**The strain along [0001] under uniaxial stress that gives AlGa2N3 (P3m1) a chosen mean nearest-neighbour distance**

The mean nearest-neighbour distance of AlGa2N3 (P3m1) should come to 1.912 Å, within 0.001 Å. The strain along [0001] under uniaxial stress that achieves this is sought with LDA in CP2K. Runs are possible only at 0, +0.8, +1.6 and +2.4 %.

Starting at 0 % yields 1.904 Å.

Because stretching a crystal usually moves its atoms apart, a value that is too low calls for a move toward +1.6 %. There the result is 1.912 Å. Close enough to 1.912 Å. The search stops after two runs.